## Identifying a crystal with a prescribed mean nearest-neighbour distance among crystals that contain gallium

The question considered here is which of 11 crystals that contain gallium reaches a mean nearest-neighbour distance of 1.94 Å to within 0.03 Å. Calculations in VASP with r2SCAN address it, candidate by candidate. Values of the mean atomic mass, available beforehand for every candidate, are collected in the table below.

```
candidate      structure  mean atomic mass (u)
SrAl2GaAs           P3m1                  57.2
GaIn4BAs3P3           Cm                  71.5
Al3GaS6               Cm                  34.3
Al2GaBiAs2         I-4m2                  80.4
Al3GaIn6P10           C2                  57.5
Sc3GaGe            Pm-3m                  55.4
MgAl2Ga2CdO8        Imm2                  32.7
GaNi3         Cu3Au type                  61.5
Ga4AsN3            P-43m                  49.5
YGaN2               C2/m                  46.7
Al3GaIn2N6          P31m                  38.7
```

In selecting candidates, use is made of the observation, based on earlier results for crystals that contain gallium, that a higher mean atomic mass is mostly associated with a larger mean nearest-neighbour distance.

1. As the first candidate, GaIn4BAs3P3 is calculated, yielding a mean nearest-neighbour distance of 2.33 Å.
2. The result is above the target, which points to a crystal with a lower mean atomic mass. For Ga4AsN3, with a mean atomic mass of 49.5 u, the value obtained is 2.06 Å.
3. The straight line defined by the last two results reaches the target at a mean atomic mass of approximately 39.7 u. The next calculation is therefore made for Al3GaIn2N6, whose mean atomic mass of 38.7 u is closest, and gives 1.94 Å.

The deviation from the target lies within the tolerance. This crystal is accordingly the one sought, found after three runs.